# Picking a crystal from crystals with the cubic perovskite structure by its lattice parameter a

Among 10 crystals with the cubic perovskite structure, I wanted one with a lattice parameter a of 5.22 Å, to within 0.05 Å. The lattice parameter a was calculated with PBE in VASP for one candidate at a time.

The table below lists the mean atomic mass of each candidate, which was already known.

```
candidate	mean atomic mass (u)
GaInPb3	161
ZrPdTe3	116
BeRuSe3	69
AgHgF3	73
NbPdSe3	87
SrVO3	37
HfCuSi3	65
TlSnH3	65
WGeCl3	73
RbCrBr3	75
```

I chose the next candidate using a trend from earlier results for crystals with the cubic perovskite structure: where the mean atomic mass is higher, the lattice parameter a is mostly larger as well. For WGeCl3, the first one I calculated, the lattice parameter a is 4.98 Å. To bring the value up I chose NbPdSe3, with a higher mean atomic mass (87 u). It gives 4.83 Å. The result for NbPdSe3 moved away from the target, against the rule of thumb, so mean atomic mass is not all that counts. I continued the search. Since the result is below the target, I picked ZrPdTe3, with a higher mean atomic mass of 116 u. Its result is 5.20 Å. This crystal is the match, and the search is finished after three runs.